Which of the crystals of space group P3m1 that contain nitrogen has the effective hole mass I want?

Among 14 crystals of space group P3m1 that contain nitrogen, I looked for an effective hole mass of 0.801 mₑ to within 0.020 mₑ, calculating one candidate at a time with LDA in VASP. For each candidate, the band gap is known from earlier calculations. Here are the values.

```
candidate   band gap (eV)
ScAlGaN3            1.221
Al3GaB2N6           3.691
ScAl2GaN4           2.822
YAlN2               1.874
LuYGaN3             0.834
ScAlInN3            1.583
ScAl4GaN6           2.637
GaInBN3             0.918
ScGaIn4N6           0.460
Al4GaInN6           1.544
HfCdN2              1.292
ZnSiN2              0.935
Sc2Al3GaN6          0.920
GaB2PN2             0.556
```

Earlier results offer a useful hint for crystals of space group P3m1 that contain nitrogen. Those with a larger band gap mostly also have a larger effective hole mass, so I chose with that in mind. First up is ScAlGaN3, with an effective hole mass of 0.697 mₑ. That is too low, so next comes a crystal with a larger band gap: Al4GaInN6, with 1.544 eV. It gives 0.793 mₑ. That value is what I was looking for, so the search ends with this crystal.